The biaxial strain in the (001) plane is varied until the c-axis lattice thermal conductivity at 300 K of BP (zinc blende) equals 454.2 W/(m K) to within 10.0 W/(m K). Each run is a calculation with PBEsol in VASP. Calculations are available only at the following settings: -2.4, -1.2, +1.2 and +2.4 %.

The search begins at +2.4 %, where the result is 394.9 W/(m K). At the extreme setting used first, the computed value is too low. The remaining settings lie on a single side, and -1.2 % is taken next. It gives 558.2 W/(m K). The straight line through the two latest results crosses the target at about +1.1 %. Accordingly, the next run is made at +1.2 %, the closest available setting. It gives 447.8 W/(m K). As this lies within the tolerance, the search terminates here.